Finding the pressure that gives ZnCd3Se4 (Pm) a chosen lattice parameter c

Here the pressure serves as the setting to be tuned. The goal is a lattice parameter c of 7.12 Å for ZnCd3Se4 (Pm), within 0.01 Å, as calculated with Stillinger-Weber in LAMMPS. The search is restricted to 0, 2, 4 and 8 GPa, since runs are possible at these settings alone.

At 0 GPa, the result is 7.29 Å. It is known that pressure usually shortens the lattice parameters. With the current value too high, this fixes the side on which the next setting lies. The run at 2 GPa gave 7.21 Å. A linear estimate puts the target at roughly 4.2 GPa. The nearest setting, 4 GPa, gives 7.13 Å. The target was 7.12 Å, and this result lies within the tolerance. The search therefore ends.